## Finding the pressure that gives ZrHfTi2Si4 (Pmmm) a target mean nearest-neighbour distance

This section finds the pressure that gives ZrHfTi2Si4 (Pmmm) a mean nearest-neighbour distance of 2.566 Å. The tolerance is 0.003 Å. PBEsol calculations in VASP are used. The choice of setting is limited to 0, 5, 10 and 20 GPa.

First run: 0 GPa, giving 2.629 Å. The value so far is too high. Since pressure usually brings the atoms closer together, the next setting is 5 GPa. It gives 2.611 Å.

A straight line through the last two runs reaches the target at about 17.5 GPa. The nearest available setting is 20 GPa. It gives 2.565 Å. This lies within the tolerance. The search stops here, after three runs.